**A search through crystals of space group Cc for a wanted maximum zone-centre phonon frequency without LO shift**

In this section I try to find which of 15 crystals of space group Cc has a maximum zone-centre phonon frequency without LO shift of 990.40 cm⁻¹ to within 30.00 cm⁻¹, calculating the maximum zone-centre phonon frequency without LO shift of one candidate after another with PBEsol in VASP 6.6.1. Earlier calculations provide the mean nearest-neighbour distance of all the candidates, and these values are collected in the following table.

\begin{tabular}{lr}
\hline
candidate & mean nearest-neighbour distance (Å) \\
\hline
GaCuTeSe & 2.44 \\
SiO2 & 1.62 \\
TaNb2P3 & 2.51 \\
HfSiN2O & 1.73 \\
Si3GeC2 & 1.98 \\
Ti2N2O & 1.88 \\
SiSe2 & 2.29 \\
SiGeSb2O & 2.08 \\
Al2GaAs3 & 2.46 \\
Nb3AsP2 & 2.52 \\
SiGeN2O & 1.70 \\
GaCuSeS & 2.30 \\
Ga2S3 & 2.25 \\
In2S3 & 2.46 \\
BaPI & 2.85 \\
\hline
\end{tabular}

Previous results for crystals of space group Cc reveal a tendency for a larger mean nearest-neighbour distance to accompany a lower maximum zone-centre phonon frequency without LO shift, and the candidates were chosen with this in mind. The first candidate is TaNb2P3, whose maximum zone-centre phonon frequency without LO shift comes out as 416.97 cm⁻¹. The value is below the target, so the search moves to a candidate with a smaller mean nearest-neighbour distance. This is Ti2N2O, whose mean nearest-neighbour distance is 1.88 Å, and it gives 823.04 cm⁻¹. A straight line through the last two results puts the target at a mean nearest-neighbour distance of about 1.62 Å. Of the remaining candidates, SiO2 comes closest with 1.62 Å, and it gives 1230.72 cm⁻¹. The last two results give a straight line that reaches the target at a mean nearest-neighbour distance of roughly 1.77 Å, and HfSiN2O, whose mean nearest-neighbour distance of 1.73 Å is nearest among those left, gives 1000.13 cm⁻¹. This meets the target: HfSiN2O gives 1000.13 cm⁻¹, after four runs in total.